In this exercise we look among 11 crystals that contain tin for one with a mean nearest-neighbour distance of 2.637 Å, within 0.030 Å. The mean nearest-neighbour distance is calculated for one candidate at a time with PET-MAD-S 1.6 in UPET 0.3.1. For each candidate we already know the mean atomic mass, as listed below.

```
candidate    structure  mean atomic mass (u)
Ba4CdSnAs4          Cm                 108.0
CdSnTe2           R-3m                 121.6
GeSn4C3            R3m                  72.9
Si4Ge4SnC           Cm                  53.4
Cs4TiSnCl12     P4/mmm                  62.4
Tl2CdSnTe4       I-42m                 143.8
Cd2SnF6           Cmmm                  50.8
CsRbSnI6         F-43m                 122.1
MgSnBi2O6           Cm                  65.7
Zr4Ge3Sn          P3m1                  87.7
Zr2PtSnS8         C2/m                  62.7
```

The choice of candidates is guided by earlier results for crystals that contain tin, in which a higher mean atomic mass mostly comes with a larger mean nearest-neighbour distance. Our first choice is MgSnBi2O6. Its mean nearest-neighbour distance is 2.028 Å. That falls short of the target, so we move to CdSnTe2, which has a higher mean atomic mass of 121.6 u. The calculation gives 3.087 Å. A straight line through the last two results puts the target at a mean atomic mass of about 97.8 u. Of the candidates left, Zr4Ge3Sn is closest, at 87.7 u. It gives 2.702 Å. A straight line through the last two results puts the target at a mean atomic mass of about 82.0 u. Nearest remaining: GeSn4C3 (72.9 u), which gives 2.236 Å. After four runs, the search ends without a match. Judging by the results so far and the rule that guided the search, the crystal we want should have a mean atomic mass between 72.9 u and 87.7 u, yet none of the untried candidates falls in that range. The closest result was that of Zr4Ge3Sn, at 2.702 Å.